This section searches 12 crystals of space group Fm-3m for one with a shortest interatomic distance of 2.481 Å within 0.040 Å. Each candidate's shortest interatomic distance is calculated in turn with PBEsol, using the unnamed code. Each candidate's mean atomic mass is known beforehand and is given in the table below.

| candidate | mean atomic mass (u) |
|---|---|
| In2Pt | 141.6 |
| Rb2LiSbCl6 | 51.2 |
| Al2Pt | 83.0 |
| Rb2LiRhF6 | 39.5 |
| Ba2FeMoO6 | 52.2 |
| LiScTl2Cl6 | 67.3 |
| CoSi2 | 38.4 |
| Cs2HfI6 | 134.0 |
| Ga2Pt | 111.5 |
| Cs2SnI6 | 127.3 |
| Al2Au | 83.6 |
| Cs2AlTlH6 | 50.3 |

Earlier results for crystals of space group Fm-3m show that those with a higher mean atomic mass mostly have a larger shortest interatomic distance, and this guides the choice of candidates.

1. Cs2AlTlH6 is taken first, and its shortest interatomic distance is 1.788 Å.
2. The result lies below the target. The next choice, Cs2SnI6, has a higher mean atomic mass of 127.3 u and gives 2.870 Å.
3. A straight line through the two most recent results gives an estimated mean atomic mass of 99.6 u for the target. Ga2Pt, whose mean atomic mass of 111.5 u is the nearest available, gives 2.564 Å.
4. The result lies above the target. The next choice, Al2Au, has a lower mean atomic mass of 83.6 u and gives 2.599 Å.
5. With Al2Au the value drifted away from the target instead of approaching it. This indicates that the mean atomic mass is not the whole story, and the search continues. With the value above the target, a candidate with a lower mean atomic mass is needed, and LiScTl2Cl6 (67.3 u) gives 2.455 Å.

That matches the target of 2.481 Å to within tolerance, so this crystal is the one sought, found after five runs.